Searching crystals that contain aluminium for a wanted band gap

We look for a crystal with a band gap of 1.85 eV, within 0.20 eV. There are 9 crystals that contain aluminium to choose from. Each candidate is calculated on its own, with PBE0 in VASP. Structure relaxation was a separate step. It used another method, LDA.

We already know the mean atomic mass of all candidates. The table gives it.

| candidate | mean atomic mass (u) |
|---|---|
| Sc2AlInO6 (R3) | 33 |
| ScAl2InO6 (R3) | 31 |
| AlInO3 (R3c) | 38 |
| InAlN2 (P3m1) | 42 |
| AlAs (Pa-3) | 51 |
| Al6SbAs3N2 (P3m1) | 45 |
| Al3AsP2 (P3m1) | 36 |
| AlIn3B2N6 (P31m) | 40 |
| AlGa2In3N6 (P31m) | 50 |

Which candidate comes next? For crystals that contain aluminium, earlier results help. A higher mean atomic mass there mostly means a smaller band gap.

For Sc2AlInO6, the first candidate, the band gap is 6.23 eV.

The result is too high, so we go to a higher mean atomic mass. The next candidate is AlGa2In3N6 (mean atomic mass 50 u). We get 2.54 eV.

The value is above the target. So the next crystal should have a higher mean atomic mass. AlAs has 51 u, and it gives 1.77 eV.

This value is close enough to 1.85 eV. We have found our crystal.